To determine at which pressure the lattice parameter c of Ba3ZrSn2O9 (P4/mmm) comes to 12.41 Å (within 0.01 Å), we performed a series of PET-OMat-S calculations with UPET. Runs can be carried out only at 0, 2, 4, 6 and 8 GPa, with no intermediate settings.

Starting at 0 GPa, we obtain 12.57 Å. It is known that pressure usually shortens the lattice parameters. As the value reached so far is too high, the search moves to the side this points to, where 4 GPa gives 12.45 Å. The linear estimate based on the last two runs is about 5.3 GPa, and the closest setting that can be used, 6 GPa, gives 12.40 Å. The value is within the tolerance, which ends the search.